Using HSE06@PBE in GPAW, we calculate the band gap of 9 crystals that contain silicon one after the other until one of them comes within 0.200 eV of 5.870 eV. We took the structures as relaxed with PBEsol and did not relax them again. Below are the candidates together with their known mean atomic mass.

| candidate | mean atomic mass (u) |
|---|---|
| ZnSiO3 (R32) | 28 |
| SrCaSi (Pnma) | 52 |
| HfSi5N8 (F-43m) | 31 |
| Si3Ge4Sn (I-42m) | 62 |
| ZrSi2N4 (Pm) | 29 |
| SiCO4 (P2_1) | 17 |
| Cs4Si2As3P (Cm) | 84 |
| MgSiN2 (R-3m) | 20 |
| K4SiSnO6 (P2_1/m) | 33 |

In crystals that contain silicon, as earlier results show, the band gap mostly decreases as the mean atomic mass becomes higher. This served as our guide in the search.

1. The first candidate is ZnSiO3, and its band gap comes out as 5.265 eV.
2. The result is below the target. We therefore pick MgSiN2, whose mean atomic mass is lower at 20 u, and obtain 5.735 eV.

Since this crystal meets the target, we stop here.